This search covers 11 crystals of space group Pmc2_1. The goal is a density of 6.22 g/cm³ within 0.30 g/cm³, and candidates are calculated one after another using PBEsol in VASP 6.6.1.

We already have the mean atomic mass for all candidates, as listed here.

| candidate | mean atomic mass (u) |
|---|---|
| TiWO5 | 44.53 |
| PdIrGe2 | 110.97 |
| GaNi2As | 65.51 |
| TaWSi2 | 105.24 |
| ZnCdSiO4 | 38.55 |
| MnFeH2O4 | 22.10 |
| HfVB2 | 62.76 |
| ZrNiGe2 | 73.79 |
| ZnCdSeS | 72.21 |
| Ga2PN | 46.11 |
| ZrPtSi2 | 85.62 |

In earlier results for crystals of space group Pmc2_1, candidates with a higher mean atomic mass mostly showed a higher density. That trend guides the selection here.

We start with ZrPtSi2. It gives 8.78 g/cm³.

To bring the value down toward the target, we try a lower mean atomic mass. HfVB2, at 62.76 u, gives 9.61 g/cm³.

The result for HfVB2 moved away from the target, against the rule of thumb, so mean atomic mass is not all that counts. The search continues. To bring the value down toward the target, we try a lower mean atomic mass. MnFeH2O4, at 22.10 u, gives 4.59 g/cm³.

The last two results, joined by a straight line, indicate a mean atomic mass of about 35.30 u. The next candidate is therefore ZnCdSiO4, whose mean atomic mass of 38.55 u is closest, and the calculation gives 6.41 g/cm³.

This is close enough to the target, and the search among the candidates ends here after four runs.